Exercise: a search through crystals of space group R3m that contain phosphorus for a chosen bulk modulus

Here we search for a bulk modulus of 73.15 GPa, within 4.00 GPa, among 9 crystals of space group R3m that contain phosphorus. Candidates are calculated one at a time with GFN1-xTB in tblite. From earlier calculations we already know the volume per atom of every candidate. Here they are:

```
candidate   volume per atom (Å³)
Al3GaAs3P                 22.047
AlB3P2N2                  10.486
Al3Ga2As4P                22.340
Al4SbAsP2                 22.184
Ga4SbAsP2                 24.360
Ga4SbAs2P                 24.787
Ga6BiPO14                 12.496
GaInP2                    24.119
B4SbAsP2                  13.355
```

Earlier results for crystals of space group R3m that contain phosphorus show that those with a larger volume per atom mostly have a lower bulk modulus. We use this to guide the choice. Starting with AlB3P2N2, we get a bulk modulus of 173.22 GPa. Too high. Next is GaInP2, whose volume per atom is larger, at 24.119 Å³. Its result is 70.69 GPa. This lies within the tolerance of the target, so we have found our crystal.